Which of the crystals of space group Pmm2 that contain sulfur has the wanted minimum direct gap: work so far

This search covers 13 crystals of space group Pmm2 that contain sulfur. The aim is a minimum direct gap of 1.509 eV, with a tolerance of 0.040 eV, and the minimum direct gap is computed with PBEsol in the unnamed plane-wave code for one candidate at a time. For each candidate, the mean nearest-neighbour distance is known from previous calculations, as listed below.

```
candidate   mean nearest-neighbour distance (Å)
Zr2CdPbS6                                 2.494
Zr2ZnPbS6                                 2.399
SrZr2PbS6                                 2.539
Mg3Cd3SeS5                                2.626
BeCdSeS                                   2.271
ZnCdSeS                                   2.418
MgZr2PbS6                                 2.437
Cd4SeS3                                   2.535
CaZr2PbS6                                 2.508
Zn4SeS3                                   2.333
ZrHfTi2S8                                 2.412
HgPbSeS                                   2.656
MgZn5S6                                   2.329
```

Among crystals of space group Pmm2 that contain sulfur, a larger mean nearest-neighbour distance has mostly gone together with a smaller minimum direct gap in earlier results. That trend helps decide which candidate to try next.

For the first candidate, HgPbSeS, the result is 0.906 eV. Since the value is too low, we picked Cd4SeS3, which has a smaller mean nearest-neighbour distance of 2.535 Å. The result is 0.797 eV. This is a step away from the target. Cd4SeS3 does not follow the rule of thumb, so the mean nearest-neighbour distance cannot be the whole story. Since the value is too low, we picked ZrHfTi2S8, which has a smaller mean nearest-neighbour distance of 2.412 Å. The result is 0.633 eV. For ZrHfTi2S8 the value went the wrong way, which shows that the mean nearest-neighbour distance alone does not decide the outcome. Since the value is too low, we picked BeCdSeS, which has a smaller mean nearest-neighbour distance of 2.271 Å. The result is 1.508 eV. This is within the tolerance, so this crystal is the one sought.